Searching among films with (001) faces that contain arsenic for a crystal with a chosen surface energy

Using VASP with PBEsol, the workflow calculates the surface energy of 14 films with (001) faces that contain arsenic one by one until it finds a value of 1.268 J/m², within 0.040 J/m². Earlier calculations already provide the mean nearest-neighbour distance for every candidate, and these values are collected in the following table.

\begin{tabular}{lrrr}
\hline
candidate & crystal structure & film & mean nearest-neighbour distance (Å) \\
\hline
NiAs2(001) & Pnnm & 5.4 Å & 2.2633 \\
CdAs(001) & Pbca & 8.0 Å & 2.5412 \\
InAs(001) & Pa-3 & 11.1 Å & 2.6006 \\
ZrNi4As2(001) & P4\_2/mnm & 5.6 Å & 2.3623 \\
Fe2As(001) & P4/nmm & 11.6 Å & 2.3845 \\
MgCuAs(001) & P4/nmm & 6.2 Å & 2.6401 \\
AlAs(001) & Pa-3 & 3.5 Å & 2.4053 \\
BaNi2As2(001) & C2/m & 11.7 Å & 2.4811 \\
CuAsS(001) & Pnma & 8.1 Å & 2.2003 \\
LiCoAs(001) & P4/nmm & 18.2 Å & 2.4331 \\
SnAs(001) & rock salt & 17.2 Å & 2.7990 \\
PrAs(001) & rock salt & 5.9 Å & 2.9104 \\
Na2CdFeAs2(001) & P-4m2 & 7.2 Å & 2.7788 \\
NaMgAs(001) & P4/nmm & 14.2 Å & 2.8245 \\
\hline
\end{tabular}

In earlier results for films with (001) faces that contain arsenic, crystals whose mean nearest-neighbour distance is larger mostly have a surface energy that is lower, which serves as a guide for the selection.

1. Starting the search, Na2CdFeAs2(001) is calculated first and gives 0.238 J/m².
2. The result falls short of the target, so the search moves to NiAs2(001), whose mean nearest-neighbour distance of 2.2633 Å is smaller. It gives 1.296 J/m².

Since the result lies within the tolerance around the target of 1.268 J/m², this crystal is the one sought, and the search is complete.